**Crystals of space group P4/mmm screened for a target Young's modulus**

The aim is to identify, among 9 crystals of space group P4/mmm, one whose Young's modulus equals 332.4 GPa within 20.0 GPa. Each candidate is calculated separately in Quantum ESPRESSO 7.5 using PBEsol. The table below shows the volume per atom of each candidate, as obtained in earlier calculations.

```
candidate   volume per atom (Å³)
Cd3SnSe4                   23.21
NbRhIr2                    14.48
ZrNbC2                     11.78
Sr2CaAsBr3                 32.15
TiMoN2                      9.57
Sr2TeS                     31.63
Cd3SnS4                    20.60
Cd3SnTe4                   27.91
SrPbSe2                    29.13
```

Previous results for crystals of space group P4/mmm suggest that the Young's modulus is mostly lower when the volume per atom is larger, and the candidates are chosen accordingly.

1. The initial calculation, for Cd3SnTe4, returns 63.5 GPa.
2. This lies below the target. With its smaller volume per atom of 14.48 Å³, NbRhIr2 is calculated next and gives 502.8 GPa.
3. The straight line defined by the last two results meets the target at a volume per atom of approximately 19.69 Å³. The next calculation is therefore for Cd3SnS4, whose volume per atom of 20.60 Å³ is the closest available, and it gives 89.6 GPa.

The search ends here without a match. Judging by the results obtained so far and by the rule that guided the search, the crystal sought should have a volume per atom between 14.48 Å³ and 20.60 Å³, yet none of the candidates not yet computed falls within that interval. The closest value found was that of NbRhIr2, at 502.8 GPa.